To find a crystal with a shear modulus of 57.7 GPa (tolerance 6.0 GPa) among 17 crystals of two elements, we calculated candidates individually with PBEsol in CP2K.

Earlier calculations provide the volume per atom for every candidate, as given below.

\begin{tabular}{lrr}
\hline
candidate & structure & volume per atom (Å³) \\
\hline
TaAl & Cmmm & 16.460 \\
VN & rock salt & 8.523 \\
Rh2Sb & antifluorite & 18.292 \\
FeS2 & Pnnm & 13.192 \\
HgSe & zinc blende & 29.522 \\
InAs & rock salt & 23.072 \\
AgSn2 & fluorite & 25.946 \\
InN & rock salt & 12.805 \\
SiSn & P6\_3/mmc & 27.804 \\
MoB2 & P6/mmm & 8.665 \\
AuSn & Cmmm & 21.869 \\
FeSe2 & Pnnm & 16.285 \\
Si3Ge & P-4m2 & 21.047 \\
TiSi & Cmmm & 14.305 \\
LaTe & rock salt & 33.328 \\
FeTe2 & Pnnm & 21.247 \\
PtSe & P4\_2/mmc & 21.786 \\
\hline
\end{tabular}

Earlier results for crystals of two elements show that those with a larger volume per atom mostly have a lower shear modulus, and this trend guided the choice of candidates. We began with MoB2, whose shear modulus comes out as 170.1 GPa. With the value above the target, we turned to InAs, whose volume per atom is larger at 23.072 Å³, giving 28.3 GPa. From the last two results, a straight line meets the target at a volume per atom of roughly 20.085 Å³. Among those left, Si3Ge is nearest with 21.047 Å³, and its result is 58.2 GPa. With this result within the tolerance, the crystal meets the target of 57.7 GPa, and no further candidates were examined.